The task is to find, among 11 crystals that contain phosphorus, a crystal with a density of 2.085 g/cm³, to within 0.100 g/cm³, calculating one candidate at a time with r2SCAN+D3(BJ) in the unnamed code. The table below gives the mean atomic mass, which we already have for each candidate.

```
candidate     structure  mean atomic mass (u)
TiPBr              P3m1                    53
NbPS4               I-4                    42
Al3PN2             Amm2                    23
AgBiP2Se6           R-3                    85
AlGa2In3P6           C2                    58
In5AsP4            Imm2                    77
Sr4In2PN           Amm2                    78
CdPSe3              R-3                    76
AlGa2As2P          P3m1                    58
Ta2AsP               Pc                   117
InP         zinc blende                    73
```

What guides the choice is a trend in earlier results for crystals that contain phosphorus: where the mean atomic mass is higher, the density is mostly higher too.

The first calculation is for InP, and the result is 4.762 g/cm³. We're above the target, so we pick NbPS4, whose mean atomic mass of 42 u is lower. That gives 2.861 g/cm³. A straight line through the last two results puts the target at a mean atomic mass of about 29 u. Among the candidates left, Al3PN2 comes nearest with 23 u, and it gives 2.137 g/cm³. That matches the target of 2.085 g/cm³, so this is the crystal the search was after.